At which share of Se replaced by S does the lattice parameter a of PdSe2 (Pa-3) come to 5.9572 Å, within 0.0200 Å? We run PBE calculations in VASP 6.6.1 to find out. We restrict the search to 0, 12.5, 62.5, 87.5 and 100 %, since the setup allows runs at these settings only.

The first run, at 12.5 %, gives 6.2331 Å.

Since the value is too high and one point gives no direction, we make a second run at 0 %. It yields 6.2677 Å.

We moved the wrong way. A run on the other side, at 62.5 %, gives 6.0788 Å.

The direction is right and the step too small. We go on to 100 % and get 5.9533 Å.

The value is close enough to 5.9572 Å, so no further runs follow.